Candidate by candidate, MACE-MPA-0 calculations in MACE test 10 crystals that contain iodine for a volume per atom within 0.80 Å³ of 33.93 Å³.

The search can draw on the mean atomic mass, known for all candidates and listed below.

| candidate | structure | mean atomic mass (u) |
|---|---|---|
| RbLi2I3 | Immm | 80.0 |
| LiCuHgI4 | P222 | 111.2 |
| La6In8ICl | I4/m | 119.6 |
| MnCd3As2I2 | P3m1 | 99.5 |
| RbIO4 | I4_1/a | 46.1 |
| K2TaI6 | Fm-3m | 113.4 |
| CsSrI3 | Cm | 120.2 |
| RbIO4 | F-43m | 46.1 |
| Cd2PI | P3m1 | 95.7 |
| RbAuI3 | C2/m | 132.6 |

Earlier data on crystals that contain iodine suggest that the mean atomic mass and the volume per atom rise together: a higher mean atomic mass mostly comes with a larger volume per atom. The choice of candidates follows this.

For RbIO4 (I4_1/a), the first candidate, the calculation returns 21.07 Å³. That is too low, so we pick a crystal with a higher mean atomic mass: Cd2PI, with 95.7 u. It gives 32.65 Å³. On a straight line, the target sits at a mean atomic mass around 101.2 u. We pick MnCd3As2I2, whose mean atomic mass of 99.5 u comes closest, and obtain 33.83 Å³. With that, the search finds its crystal and ends.